At which biaxial strain in the (010) plane the maximum zone-centre phonon frequency without LO shift of Si2N2O (Cmc2_1) reaches 1076 cm⁻¹, within 3 cm⁻¹, is determined below by a series of PBEsol calculations in VASP. The available runs are restricted to the settings -1.2, 0, +1.2 and +2.4 %.

At 0 %, the first run yields 1059 cm⁻¹. As the value is too low and its dependence on the setting is not yet known, the next run is placed at +2.4 %. It gives 1017 cm⁻¹. From the last two runs, a linear estimate puts the target at approximately -1.0 %. The next run is therefore at -1.2 %, the nearest setting available, and gives 1076 cm⁻¹. This lies within the tolerance, and the search is complete after three runs.